At which pressure does the mean nearest-neighbour distance of Ni3Ge (Cu3Au type) come to 2.467 Å, within 0.001 Å? This was determined from SCAN calculations in VASP. Only the settings 0, 2, 4, 6 and 8 GPa are accessible in the present set of runs.

At 4 GPa, the initial calculation yields 2.473 Å. At this stage the result was too high. It is known that pressure usually brings the atoms closer together, so 8 GPa was chosen next, giving 2.461 Å.

Linear estimation from the last two results places the target near 6.0 GPa, so we ran 6 GPa, which yields 2.467 Å. Since this result is within the tolerance, no further runs were needed. In total, the search took three runs.

A full record of the runs, kept in the order of execution, is given in the table below.

```
pressure (GPa)	mean nearest-neighbour distance (Å)
4	2.473
8	2.461
6	2.467
```